Which of the crystals of space group P-62m has the wanted minimum direct gap

We seek, among 10 crystals of space group P-62m, a crystal with a minimum direct gap of 0.262 eV. A deviation of 0.030 eV is accepted. Each candidate is calculated separately with PBE, using VASP.

The table below gives the formation energy of each candidate, taken from earlier calculations.

```
candidate,formation energy (eV/atom)
KO,-1.05
K5AgTe3,-0.80
BaLiBi,-0.80
Ba2NaLiAs2,-0.90
Rb5NaSe3,-0.92
Sc3CuTe2S3,-1.03
Na2WSe4,-0.53
Ba2NaLiP2,-0.82
Ba2NaLiSb2,-0.88
Ba2NaLiBi2,-0.79
```

Among crystals of space group P-62m, a higher formation energy mostly goes with a smaller minimum direct gap. We use this to guide the search.

We begin with BaLiBi. The result is 0.481 eV. This is too high. The next candidate should have a higher formation energy. We take Ba2NaLiBi2, with a formation energy of -0.79 eV/atom. It gives 0.377 eV. The result lies above the target. We therefore turn to a crystal with a higher formation energy: Na2WSe4, at -0.53 eV/atom. Its value is 0.256 eV. The search is complete after three runs. This is the crystal sought.